**The share of Sc replaced by Al at which Sc3BiO6 (R3) reaches a given lattice parameter a**

The runs below search for the share of Sc replaced by Al that gives Sc3BiO6 (R3) a lattice parameter a of 5.339 Å, allowing 0.020 Å either way. They were done with SCAN in VASP. The data set contains runs for 0, 33.3, 66.7 and 100 %, and for no other settings.

The first setting tried is 66.7 %, and the result is 5.218 Å. Too low so far. A second point is needed to find the direction, and the run at 100 % gives 5.072 Å. A linear estimate from the last two runs gives about 39 %. The next run is therefore at 33.3 %, the nearest available setting, and the result is 5.352 Å. That meets the target: at 33.3 %, the result is 5.352 Å. The search took three runs.